This search covers 9 crystals of two elements. The target minimum direct gap is 2.86 eV, with a tolerance of 0.10 eV. One candidate at a time is calculated with PBE, using ABINIT. Before these calculations, the structures were relaxed with another method. That method was PBE+D3(BJ). The mean atomic mass of all candidates is already available. It is listed below.

\begin{tabular}{lrr}
\hline
candidate & structure & mean atomic mass (u) \\
\hline
InS & P-6m2 & 73.4 \\
WS2 & P6\_3/mmc & 82.7 \\
GaTe & P-6m2 & 98.7 \\
GaSe & P6\_3mc & 74.3 \\
AlCl3 & C2/m & 33.3 \\
MoS2 & R3m & 53.4 \\
Sb2S3 & R-3m & 67.9 \\
WS2 & R3m & 82.7 \\
MoSe2 & P6\_3/mmc & 84.6 \\
\hline
\end{tabular}

Among crystals of two elements, a higher mean atomic mass mostly goes with a smaller minimum direct gap. Earlier results show this. We use it to choose the next candidate.

1. First, Sb2S3 is calculated. Its minimum direct gap is 0.21 eV.
2. The value lies below the target. So the next candidate should have a lower mean atomic mass. We take AlCl3, whose mean atomic mass is 33.3 u. The result is 5.20 eV.
3. A linear estimate suggests a mean atomic mass of about 49.5 u. No remaining candidate is closer to this than MoS2, at 53.4 u. The calculation gives 1.77 eV.

This search did not find a suitable crystal. For the target of 2.86 eV, the wanted mean atomic mass should lie between 33.3 u and 53.4 u. This range follows from the results so far and from the rule used in the search. No candidate still to be tried falls in it. The closest result in three runs was 1.77 eV, found for MoS2.